A search among crystals of three elements for a given band gap on the k-point mesh

A search was undertaken among 12 crystals of three elements for a band gap on the k-point mesh of 1.6 eV, within 0.1 eV. Candidates are treated individually, with PBE+U in VASP. A gap below 0.1 eV counts as zero. The table below gives the known mean atomic mass for every candidate.

| candidate | mean atomic mass (u) |
|---|---|
| VCr3F12 (I4/mmm) | 27.2 |
| K2V5O10 (P1) | 29.0 |
| Gd2Ru4Ge5 (Cmcm) | 98.4 |
| MnInF4 (I4/mcm) | 41.0 |
| Eu3Ag3Sb4 (I-43d) | 126.7 |
| Cs6Ni2O5 (C2/m) | 76.5 |
| SrCr2O5 (C2/m) | 34.0 |
| NbCrO4 (I4_1md) | 34.8 |
| K3MnF6 (P-1) | 28.6 |
| CrAg2F5 (C2/c) | 45.3 |
| GdCo9Si4 (I4/mcm) | 57.1 |
| GdNi9Si4 (I4/mcm) | 57.0 |

Among crystals of three elements, earlier results indicate that a higher mean atomic mass mostly goes with a smaller band gap on the k-point mesh. The selection of candidates is guided accordingly.

The first candidate is GdNi9Si4, whose band gap on the k-point mesh comes out as 0.0 eV. The last result is too low, so a crystal with a lower mean atomic mass was taken next: VCr3F12, with a mean atomic mass of 27.2 u. It gave 1.7 eV. This identifies the crystal sought, and no further candidates need to be examined.